Our question concerns ZnIn4CdO8 (F-43m): which biaxial strain in the (110) plane yields a minimum direct gap of 1.160 eV within 0.006 eV? We proceed by running PBEsol calculations in Quantum ESPRESSO. Since calculations could be done at -1, 0, +1 and +2 % only, the question must be answered among these values.

The search opens with a run at 0 %, which gives 1.147 eV. We are below the target, but one result is not enough to fix the direction. A run at +1 % gives 1.087 eV. We moved away from the target, so we reverse and run at -1 %. The result is 1.177 eV. No available setting meets the tolerance. The neighbouring settings -1 % and 0 % bracket 1.160 eV, yet both miss it. 0 % comes closest, with 1.147 eV, and linear interpolation puts the target at roughly -0.4 %.